The question is at which biaxial strain in the (010) plane the volume per atom of GaIn5As6 (Pm) reaches 26.829 Å³, within 0.050 Å³. I answer it with PET-OMAD-S calculations in UPET 0.3.1. My runs are limited to -1.5, -0.75, 0, +0.75 and +1.5 %.

My first setting was 0 %, which gives 27.317 Å³. It is known that stretching a crystal usually gives it more volume. The value I have is too high, so I stepped to −1.5 % on the appropriate side and obtained 26.817 Å³. This value is acceptable, and I stopped the search. By interpolation, the setting for exactly 26.829 Å³ is close to −1.464 %.